### Search among crystals that contain molybdenum for a target minimum direct gap

Using LAK in VASP 6.6.1, calculate the minimum direct gap of 14 crystals that contain molybdenum one by one until one comes to 1.411 eV within 0.030 eV. All crystal structures had first been relaxed with r2SCAN+D3(BJ).

Each candidate's mean atomic mass, known beforehand, is listed below.

| candidate | structure | mean atomic mass (u) |
|---|---|---|
| Mo4TeSe4S3 | Cm | 77.0 |
| Mo4Se7S | R3m | 80.7 |
| MoS2 | R3m | 53.4 |
| Mo2TeSe2S | P2_1/m | 84.9 |
| WMo2Se3S3 | Cm | 78.8 |
| Mo4Se5S3 | Cm | 72.9 |
| WMoTe2Se2 | P-6m2 | 115.5 |
| MoSnSeS3 | P3m1 | 65.0 |
| W2Mo2SeS7 | Pm | 71.9 |
| MoTe4Br | P-1 | 114.4 |
| WMoSeS3 | P3m1 | 75.8 |
| Mo2SeS3 | Imm2 | 61.2 |
| MoSeS | R3m | 69.0 |
| MoS2 | P6_3/mmc | 53.4 |

In earlier results for crystals that contain molybdenum, a smaller minimum direct gap was mostly found together with a higher mean atomic mass. This steers the choice.

Began with MoSeS and got 1.742 eV.

Too high, so next a crystal with a higher mean atomic mass: Mo2TeSe2S (mean atomic mass 84.9 u), which gives 1.411 eV.

Match found: this is the crystal that was looked for. Search closed.